Adjusting the biaxial strain in its plane to reach a set mean nearest-neighbour distance in SnSeS (single layer)

The aim was to find the biaxial strain in its plane for which SnSeS (single layer) has a mean nearest-neighbour distance of 2.6820 Å, to a tolerance of 0.0020 Å. Calculations were carried out with PET-OMat-S in UPET. Runs are available at 0, +0.75, +1.5 and +3 % and at no other settings.

The search started at 0 %, where the value obtained was 2.6498 Å. It is known that stretching a crystal usually moves its atoms apart. With the current value too low, the search moved to +0.75 %, where the result was 2.6576 Å. A linear estimate based on the last two runs places the target near +3.10 %. We therefore calculated at +3 %, the closest available setting, and obtained 2.6816 Å. The result is within the tolerance, and no further runs were needed. In total the search took three runs.